**Selection of films with (11-20) faces that contain nitrogen by electron affinity**

The search seeks, among 11 films with (11-20) faces that contain nitrogen, one with an electron affinity of 3.183 eV to within 0.100 eV, calculating each candidate in turn with LDA in CP2K. Structural relaxation preceded the calculations and was done with PBEsol. From earlier calculations, the candidates have the following band gaps.

| candidate | crystal structure | film | band gap (eV) |
|---|---|---|---|
| In2AsN(11-20) | R3m | 5.8 Å | 0.21 |
| ScGaN2(11-20) | R-3m | 9.3 Å | 1.16 |
| ScAlN2(11-20) | R-3m | 6.0 Å | 1.15 |
| AlBSbN(11-20) | R3m | 6.8 Å | 0.33 |
| MgGeN2(11-20) | R3m | 8.0 Å | 0.68 |
| GaAlN2(11-20) | P3m1 | 6.3 Å | 2.26 |
| YAlN2(11-20) | R-3m | 6.4 Å | 1.34 |
| AlGa2N3(11-20) | P3m1 | 9.5 Å | 1.87 |
| HgSnN2(11-20) | P3m1 | 5.3 Å | 0.24 |
| YScAlN3(11-20) | P3m1 | 6.4 Å | 1.31 |
| GaInN2(11-20) | P3m1 | 6.7 Å | 0.91 |

Earlier results for films with (11-20) faces that contain nitrogen show that those with a larger band gap mostly have a smaller electron affinity, which guides the choice of candidates.

Starting with MgGeN2(11-20), the result is 4.537 eV. The value is too high. YAlN2(11-20) is calculated next, because its band gap of 1.34 eV is larger. The result is 2.218 eV. The last two results, joined by a straight line, point to a band gap near 1.07 eV. Among those left, ScAlN2(11-20) at 1.15 eV is closest, and it gives 3.141 eV. The search ends here, as this crystal fulfils the requirement.